**Matching a chosen band gap among crystals with the cubic perovskite structure: a worked exercise**

Our target is a band gap of 4.9 eV, with a tolerance of 0.2 eV. The candidates are 9 crystals with the cubic perovskite structure. We compute their band gaps one by one with HSEsol in VASP 6.6.1. All crystal structures had been optimized with r2SCAN before the calculations. The mean atomic mass of each candidate is already known. It is listed below.

```
candidate  mean atomic mass (u)
CsNbSe3                    92.5
CsNbS3                     64.4
NaPbI3                    122.2
CsNbO3                     54.8
KTaO3                      53.6
RbCdF3                     51.0
SrZrO3                     45.4
RbZnF3                     41.6
CsSnBr3                    98.3
```

Earlier results give us a guide for crystals with the cubic perovskite structure. In them, the mean atomic mass and the band gap mostly move in opposite directions. So a higher mean atomic mass points to a smaller band gap. First we take CsNbO3. Its band gap is 2.2 eV. We are below the target. We therefore move to a lower mean atomic mass. The candidate RbZnF3 has 41.6 u and gives 6.1 eV. A linear estimate from the last two results suggests a mean atomic mass of about 45.7 u. Among those left, SrZrO3 is nearest, at 45.4 u. Its result is 4.8 eV. The value matches the target within the tolerance. This crystal is the one sought, found after three runs.